We look for the strain along [0001] under uniaxial stress that brings the band gap of Zn2Cd5HgSe8 (P3m1) to 0.26 eV, with a tolerance of 0.01 eV. Each run uses PBE+D3(BJ) in SIESTA. A separate PBE relaxation fixed the crystal structures before this step. Only the settings -2, -1, 0, +1 and +2 % are available for runs.

The search begins at -1 %, which gives 0.35 eV. Too high, and with only one point you cannot tell the direction. The next run, at -2 %, gives 0.40 eV. Drawing a straight line through the last two results puts the target near +0.8 %. The run at +1 %, the nearest setting, gives 0.26 eV. With this result the search is complete.

All runs from the steps above appear in the next table, in the order in which they were made.

| strain (%) | band gap (eV) |
|---|---|
| -1 | 0.35 |
| -2 | 0.40 |
| 1 | 0.26 |